### Finding the pressure at which Al (fcc) reaches a target volume per atom

For Al (fcc), the pressure is sought at which the volume per atom comes to 13.62 Å³, with a tolerance of 0.10 Å³. Each run is a PBEsol calculation in ABINIT 10.8.3. Calculations are available only at 0, 5, 10, 15 and 20 GPa.

At 0 GPa, the starting point, the value is 16.15 Å³. It is known that pressure lowers the volume per atom. Given a result that is too high, the search continued with 5 GPa, which gave 15.31 Å³. A straight line through the last two runs reaches the target at about 15.1 GPa. The nearest available setting is 15 GPa, which gives 14.14 Å³. A straight line through the previous two results crosses the target at about 19.4 GPa. Taking the nearest available setting, 20 GPa, yields 13.68 Å³. This lies within the tolerance, and the search ends after four runs.